14 single layers are candidates. Goal: ionisation energy 7.72 eV within 0.10 eV. The ionisation energy of each is computed in turn with LDA in CP2K. For each candidate, the band gap is already available from earlier calculations. Values are listed below.

```
candidate    band gap (eV)
MgCl2                  5.9
MgAl2H8                4.4
ZrCl2                  0.5
Ti2SeS3                0.2
Sc2TeSeS               0.9
MoO3                   1.2
ScSbTe3                0.3
ZnHgCl4                2.6
TiGeO3                 1.6
ZrS3                   1.0
Sc2Se3                 1.2
Bi3SbTeSe5             0.7
Bi2Sb2Se3S3            0.5
CdBiClO2               3.1
```

Earlier results for single layers show that those with a larger band gap mostly have a higher ionisation energy. This guides the choice of candidates.

1. The search begins with Bi3SbTeSe5, which gives 5.75 eV.
2. That is too low. Next comes a crystal with a larger band gap: ZnHgCl4, at 2.6 eV. It gives 7.45 eV.
3. Linear estimate: target at band gap ≈ 2.9 eV. The closest remaining candidate, CdBiClO2 at 3.1 eV, gives 6.97 eV.
4. CdBiClO2 moves the value away from the target. The rule of thumb fails here, and band gap is not the only factor. The search continues. Being below the target, this calls for a candidate with a larger band gap. MgAl2H8, at 4.4 eV, gives 7.69 eV.

With a target of 7.72 eV, this crystal meets the criterion, and no further crystals are needed.